The formation energy of crystals of space group R3m that contain lead: a search for a target value

We search among 15 crystals of space group R3m that contain lead for one whose formation energy equals 0.26 eV/atom to within 0.03 eV/atom. Each candidate is calculated in turn, using PET-OMat-S in UPET. Each candidate's mean nearest-neighbour distance is available from earlier calculations, and the table that follows sets these values side by side.

| candidate | mean nearest-neighbour distance (Å) |
|---|---|
| Si3Ge2PbC2 | 2.177 |
| Ge2SnPb | 2.719 |
| SnPbTeSe | 3.094 |
| SiGe3PbC5 | 1.985 |
| Hg6PbS7 | 2.611 |
| CdPbTeSe | 3.007 |
| SnPbTeS | 3.023 |
| ZnPb3Se3S | 2.599 |
| HgPbTe2 | 2.958 |
| SnPb4Te4Se | 3.177 |
| SnPbSeS | 2.970 |
| Si3Ge3PbC | 2.199 |
| Cd2SnPb2Te5 | 3.153 |
| PbSnS3 | 2.644 |
| Si4Pb | 2.422 |

For crystals of space group R3m that contain lead, earlier results suggest that the mean nearest-neighbour distance and the formation energy tend to move in opposite directions: a larger mean nearest-neighbour distance mostly comes with a lower formation energy. This guides the choice of candidates.

1. The search begins with Cd2SnPb2Te5, which yields -0.33 eV/atom.
2. That result is too low, so a crystal with a smaller mean nearest-neighbour distance comes next: ZnPb3Se3S, whose mean nearest-neighbour distance is 2.599 Å. It gives -0.46 eV/atom.
3. The calculation for ZnPb3Se3S goes against the rule of thumb, since the result moved away from the target. Other factors besides the mean nearest-neighbour distance matter, but we continue the search. Being below the target, the result points toward a smaller mean nearest-neighbour distance, so we calculate SiGe3PbC5 (1.985 Å) and find 0.58 eV/atom.
4. The linear estimate based on the two most recent results is a mean nearest-neighbour distance of about 2.174 Å. Si3Ge2PbC2 comes closest among the remaining crystals, at 2.177 Å, and gives 0.23 eV/atom.

With that, the search is over, since this crystal matches the target within the tolerance after four runs.